I ran r2SCAN in the unnamed plane-wave code to find the shear strain between [001] and [110] at which Li2O (antifluorite) reaches a minimum optical phonon frequency of 458 cm⁻¹. The tolerance was 3 cm⁻¹. The runs are limited to 0, +2.25, +4.5 and +6.75 %.

I started at +2.25 %. That gives 440 cm⁻¹. This is too low. I needed a second point to see the direction. At 0 % I get 460 cm⁻¹. That is close enough to the target of 458 cm⁻¹, and I stopped there.